For ZrV2 (cubic Laves), at which biaxial strain in the (110) plane does the strain normal to the plane come to -1.147 % within 0.200 %? This is settled by PBEsol calculations in Quantum ESPRESSO. The set-up allows -1, -0.5, +0.5 and +1 % only, so any answer has to come from one of these.

We begin at +1 %, which gives -1.660 %.
Because a crystal that is stretched in a plane usually gets thinner across it, and the current value is too low, -0.5 % is the setting to try next. It gives 0.833 %.
Drawing a straight line through the last two points puts the target near +0.69 %. We run the nearest available setting, +0.5 %, and get -0.852 %.
No setting hits the target. +0.5 % and +1 % are neighbours and -1.147 % lies between their results, but neither is within the tolerance. Closest is +0.5 % at -0.852 %. A straight line between the two reaches -1.147 % at about +0.68 %.